The aim is a lattice parameter a of 12.25 Å for AlGaO3 (C2/m), within 0.01 Å, by changing the share of O replaced by N. Each setting was calculated with PBE, using VASP. Since the calculations can only be done at 0, 5.56, 8.33 and 16.67 %, the question really comes down to which of these settings gets closest.

I started at 16.67 %, which gives 12.49 Å.

Starting at an extreme setting has a useful consequence here: the value was too high, so every remaining candidate lies on the same side. The next run used 8.33 % and returned 12.28 Å.

This is closer, but still short of the target. So I went on to 0 %, which gives 12.16 Å.

Drawing a straight line through the last two results puts the target at roughly 6.2 %. The closest setting I could use is 5.56 %, and it gives 12.25 Å.

Since this is within the tolerance, the search is finished, with four runs in total.